## Screen of films with (10-11) faces by ionisation energy

The target is an ionisation energy of 4.30 eV, with a tolerance of 0.10 eV, among 13 films with (10-11) faces. Each candidate is calculated in turn with PBEsol in GPAW 26.7.0.

For each candidate, the band gap is already known from earlier calculations:

| candidate | crystal structure | film | band gap (eV) |
|---|---|---|---|
| Sc2O3(10-11) | R-3c | 4.4 Å | 3.02 |
| Y2TeO6(10-11) | R-3 | 4.9 Å | 2.88 |
| BaCd2Sb2(10-11) | P-3m1 | 11.0 Å | 0.48 |
| Si(10-11) | R-3 | 10.4 Å, H-capped | 0.38 |
| Al2S3(10-11) | R-3c | 5.0 Å | 1.90 |
| GeO2(10-11) | P3_121 | 6.9 Å | 1.71 |
| Ge2Sn(10-11) | P-3m1 | 3.4 Å, H-capped | 0.75 |
| Mg3P2(10-11) | P-3m1 | 12.5 Å | 1.36 |
| TiZnO3(10-11) | R-3 | 8.4 Å | 2.76 |
| BaGe3(10-11) | P6_3/mmc | 3.8 Å | 0.53 |
| B6As(10-11) | R-3m | 9.7 Å | 0.17 |
| Ge(10-11) | P6_3/mmc | 4.2 Å, H-capped | 1.69 |
| TiO2(10-11) | P6_222 | 3.9 Å | 2.70 |

The choice of candidates follows a pattern seen in earlier results for films with (10-11) faces: a larger band gap mostly comes with a higher ionisation energy.

A first calculation for Ge(10-11) yields an ionisation energy of 4.95 eV.

That is too high, so a crystal with a smaller band gap comes next: Mg3P2(10-11), with 1.36 eV. It gives 5.56 eV.

This does not fit the rule of thumb: the result for Mg3P2(10-11) is further from the target, showing that band gap alone does not settle it. The search continues. Since the value is above the target, a candidate with a smaller band gap is chosen: Si(10-11), at 0.38 eV. Its result is 4.31 eV.

This is the crystal that was looked for, so the search ends here.